We look for a crystal among 16 crystals of space group P-31m that contain nitrogen whose mean nearest-neighbour distance is 2.10 Å, to within 0.01 Å. Each candidate is calculated in turn, using MACE-MPA-0 in MACE.

The table below lists the mean atomic mass of each candidate, which is already known.

| candidate | mean atomic mass (u) |
|---|---|
| HfNb5N6 | 60.6 |
| HfW5N6 | 98.5 |
| V6PN2 | 40.5 |
| TiCr2Mo3N6 | 43.6 |
| Mo2N | 68.6 |
| W2N | 127.2 |
| Hf4CS2N | 100.5 |
| HfMo5N6 | 61.9 |
| HfTi5N6 | 41.8 |
| Mn2N | 41.3 |
| Ti6NO2 | 37.0 |
| Ti2CrMo3N6 | 43.3 |
| V2N | 38.6 |
| Ta2N | 125.3 |
| Nb6CN2 | 66.4 |
| Zr3C2N | 52.0 |

Earlier results indicate a rule for crystals of space group P-31m that contain nitrogen. Those with a higher mean atomic mass mostly show a larger mean nearest-neighbour distance. The search relies on this rule.

The calculation for Ta2N comes first. It yields 2.16 Å. This is too high. A crystal with a lower mean atomic mass is next: Hf4CS2N, with 100.5 u. It gives 2.37 Å. Contrary to expectation, Hf4CS2N moved the result away from the target. The mean atomic mass is only a rough guide. Since the result exceeds the target, the next choice is Ti6NO2, whose mean atomic mass of 37.0 u is lower. It yields 2.08 Å. A straight line through the last two results puts the target at a mean atomic mass of about 41.4 u. Of the crystals left, Mn2N comes nearest with 41.3 u, and it gives 1.94 Å. For Mn2N, the result went the wrong way. The mean atomic mass alone does not determine the outcome. A higher mean atomic mass should raise the value, so we try HfW5N6 (98.5 u) and find 2.19 Å. The target is estimated at a mean atomic mass of about 77.9 u by a straight line through the last two points, and Mo2N, with 68.6 u, is the closest remaining choice. It gives 2.10 Å. This crystal fulfils the target of 2.10 Å. The search is complete.